Which of 12 crystals of space group I-42m has a formation energy of −0.76 eV/atom, within 0.10 eV/atom? I calculate the formation energy with PBE in GPAW, one candidate at a time. The following table lists the mean nearest-neighbour distance for every candidate, as known from earlier calculations.

```
candidate  mean nearest-neighbour distance (Å)
NaLaZr2O6                                 2.19
HfAu4S4                                   2.52
Ge7Sn                                     2.52
MnGa2Se4                                  2.48
Zr2HfTiO8                                 1.99
Li3PSe4                                   2.37
Cu2HgI4                                   2.68
SrCaRu2O6                                 2.09
ZrAu4S4                                   2.53
TiAu4S4                                   2.45
Cu3AsSe4                                  2.42
Zr3HfO8                                   2.07
```

I choose the next candidate using a trend from earlier results: in crystals of space group I-42m, a larger mean nearest-neighbour distance mostly comes with a higher formation energy.

I start with ZrAu4S4, whose formation energy comes out as −0.33 eV/atom. Since the value is too high, I choose a crystal with a smaller mean nearest-neighbour distance, namely TiAu4S4 at 2.45 Å. Its result is −0.26 eV/atom. The result for TiAu4S4 moved away from the target, against the rule of thumb, so the mean nearest-neighbour distance is not all that counts. I carry on with the search. To bring the value down, I go to a crystal with a smaller mean nearest-neighbour distance: Li3PSe4 (2.37 Å). It gives −0.77 eV/atom. With this crystal I have found the one with −0.76 eV/atom, after three runs in all.